Which of these 11 crystals of space group P6_3/mmc that contain tin has a longitudinal speed of sound of 4.641 km/s, within 0.080 km/s? Each candidate is calculated in turn, with PET-OMat-S in UPET 0.3.1.

We start from known values. Earlier calculations give the following volume per atom for the candidates:

```
candidate	volume per atom (Å³)
FeMoSn	15.77
Ti2SnB	16.16
Sn	36.80
Pt2Sn3	22.35
HfCuSn	18.49
Ti2SnP	18.13
Mg3Sn	22.67
Mg2PtSn	19.91
Ni2Sn	13.99
TiCoSn	15.70
Cr3Sn	14.16
```

The choice rests on earlier results for crystals of space group P6_3/mmc that contain tin. In these, the longitudinal speed of sound mostly falls as the volume per atom rises. Start with Pt2Sn3. Result: 3.530 km/s. Too low. Next comes a crystal with a smaller volume per atom, Ni2Sn (13.99 Å³). Result: 4.661 km/s. The result is within the tolerance. The search ends with this crystal.